The aim is to find, among 12 crystals of four elements, a crystal with a density of 6.32 g/cm³, accepted within 0.10 g/cm³. Each candidate is calculated separately with MACE-MPA-0, using MACE.

For all candidates, the mean atomic mass is available before the search begins. The values are as follows.

| candidate | mean atomic mass (u) |
|---|---|
| YV2BiO8 (I-4) | 44 |
| Zr2FeBiTe2 (P-4m2) | 117 |
| Ti2TaPd3Si3 (Amm2) | 76 |
| Zn3PbTe2Se2 (Pm) | 102 |
| ZrHfS3O (Pm) | 64 |
| ZrHfPb2O6 (P4/mmm) | 78 |
| LuAl2BiO6 (R3) | 53 |
| SnPbBi2O6 (Pmm2) | 84 |
| Ta2Cu2P3Cl3 (Amm2) | 69 |
| CuAuPdSn (Pmm2) | 121 |
| SrNb2PbO6 (P4/mmm) | 58 |
| NaLaSO (P4/nmm) | 52 |

The choice of candidates is guided by earlier results for crystals of four elements: there, a higher mean atomic mass mostly comes with a higher density.

Starting with Ti2TaPd3Si3, the calculated density is 8.42 g/cm³. Since the value is too high, a candidate with a lower mean atomic mass is chosen next. This is NaLaSO, whose mean atomic mass is 52 u, and its result is 4.36 g/cm³. The last two results, joined by a straight line, meet the target at a mean atomic mass of about 64 u. Of the remaining crystals, ZrHfS3O (64 u) is closest. It gives 5.35 g/cm³. The last result falls short of the target, so Ta2Cu2P3Cl3 is calculated next, with a higher mean atomic mass of 69 u. It gives 6.26 g/cm³. This value matches 6.32 g/cm³ within the tolerance, so this crystal is the one that was looked for.